Calculations with PBEsol in VASP 6.6.1 were run to find the strain along [001] under uniaxial stress that brings the volume per atom of GaInN2 (P-4m2) to 13.39 Å³, within 0.01 Å³. For this search, the permitted settings are -2.4, -1.2, 0, +1.2 and +2.4 % and no others.

The first run, at 0 %, gives 13.31 Å³. So far the value is too low. Since stretching a crystal usually gives it more volume, the next setting lies on the side that corrects this, and +1.2 % gives 13.35 Å³. From a linear estimate through the last two runs, the target lies at about +2.4 %. The closest setting, +2.4 %, gives 13.39 Å³. That is close enough to 13.39 Å³, so the search stops after three runs.